Task: find the biaxial strain in the (001) plane at which the maximum atomic spin moment of Al4Co2NiIr (Pmmm) reaches 0.13 μB, within 0.01 μB. Calculations with PBEsol in GPAW answer this. The answer must come from runs at -2.25, -1.5, -0.75 and 0 %, since these are the only settings that can be computed.

Starting at -1.5 % gives 0.16 μB. The result exceeds the target. A second run at -0.75 %, to find the direction, gives 0.24 μB. The step moved away from the target, so -2.25 % is tried instead: 0.13 μB. That meets the target within the tolerance. The search stops here after three runs.